# A target ionisation energy among films that contain scandium

Calculations with HSEsol in VASP are run on 9 films that contain scandium in turn. The aim is an ionisation energy of 5.354 eV. The tolerance is 0.100 eV. r2SCAN was used for an earlier relaxation of the crystal structures. Earlier calculations provide the starting data. The table lists the band gap for each candidate.

| candidate | crystal structure | film | band gap (eV) |
|---|---|---|---|
| ScGaO3(001) | Pnma | 10.0 Å | 4.407 |
| ScInO3(11-20) | R3c | 10.8 Å | 3.407 |
| ScIn2N3(100) | Cmc2_1 | 16.0 Å | 2.162 |
| YSc2InN4(100) | I4/mmm | 11.6 Å | 1.903 |
| ScAl2InN4(11-20) | P3m1 | 5.0 Å | 1.985 |
| Sc2GeTe4(100) | I-4m2 | 5.8 Å | 1.406 |
| Sc2HfGeO7(010) | Cm | 8.8 Å | 5.569 |
| Sc5GaN6(010) | C2/m | 4.7 Å | 0.379 |
| Y2ScAlO6(11-20) | P-6m2 | 7.1 Å | 4.614 |

Earlier results for films that contain scandium show that those with a larger band gap mostly have a higher ionisation energy. This guides the choice of candidates.

The first candidate is ScIn2N3(100). Its ionisation energy comes out as 6.201 eV.

The value exceeds the target. A crystal with a smaller band gap is chosen next: YSc2InN4(100), at 1.903 eV. It gives 4.300 eV.

The target is higher than this result. The next choice is ScAl2InN4(11-20), whose band gap is larger, at 1.985 eV. It gives 5.262 eV.

This is the crystal the search was looking for. It was found after three runs.